## Searching crystals of the WC type that contain copper for a chosen density

Here the task was to find, among 9 crystals of the WC type that contain copper, a crystal with a density of 13.952 g/cm³ (tolerance 0.300 g/cm³). We worked through them one by one with LDA calculations in VASP 6.6.1. The table below gave the mean atomic mass of each candidate, known before the search started.

```
candidate	mean atomic mass (u)
NbCu	78.2
CuMo	79.7
TaCu	122.2
CuRh	83.2
CoCu	61.2
AlCu	45.3
CuIr	127.9
NiCu	61.1
TiCu	55.7
```

Earlier work on crystals of the WC type that contain copper had shown that a higher mean atomic mass mostly meant a higher density, so we chose accordingly. We started with NbCu, which gave 8.992 g/cm³. Since the result was below the target, we moved to a higher mean atomic mass and took TaCu (122.2 u), which gave 13.878 g/cm³. That matched 13.952 g/cm³, which made this the crystal we had been after.